### Searching crystals of three elements for a target Young's modulus

The target is a Young's modulus of 147.75 GPa with a tolerance of 6.00 GPa, among 11 crystals of three elements. Calculations use SevenNet-l3i5 in SevenNet 0.13.0, one candidate at a time. Earlier calculations give the volume per atom of each candidate:

| candidate | structure | volume per atom (Å³) |
|---|---|---|
| HfSi4C5 | I-4 | 11.3 |
| RuTeS | Cm | 20.7 |
| Cu6AuSn | P4/mmm | 13.9 |
| TaSi2C3 | Imm2 | 11.6 |
| ZrHf3Si8 | Cm | 16.5 |
| NbAsO5 | Cc | 12.6 |
| AlAsO4 | P3_221 | 14.5 |
| ZrHf3Si8 | Amm2 | 16.5 |
| Mo2SiC | P-6m2 | 12.7 |
| CuAgSn3 | P3m1 | 23.4 |
| MnFe2Ni9 | P-3m1 | 11.1 |

Among crystals of three elements, a larger volume per atom has mostly gone with a lower Young's modulus in earlier results, and the search uses this. The search starts with Cu6AuSn, which yields 83.75 GPa. The result lies below the target. A crystal with a smaller volume per atom comes next, HfSi4C5 (11.3 Å³), and gives 235.89 GPa. A straight line through the last two results puts the target at a volume per atom of about 12.8 Å³. Of the remaining candidates, Mo2SiC comes nearest (12.7 Å³) and gives 216.68 GPa. No untried candidate has a volume per atom between 12.7 Å³ and 13.9 Å³, which is where the results and the search rule place the wanted crystal. The search therefore stops here. Of all results, the one for Cu6AuSn came closest, with 83.75 GPa.